The goal is the biaxial strain in the (10-10) plane at which AlAs (wurtzite) has a minimum direct gap of 1.616 eV, to within 0.020 eV. Runs use PBEsol in GPAW 26.7.0. The calculations can be run at -3, -2, -1 and 0 % and at no other settings.

Starting at 0 %, the result is 1.700 eV.
−2 % is tried next and gives 1.510 eV. It was the only direction left, because the first run used an extreme setting and its value was too high.
A linear estimate from the last two points puts the target near −0.9 %. We run at −1 %, the closest setting, and get 1.617 eV.
That is close enough to the target of 1.616 eV, and no further runs are needed.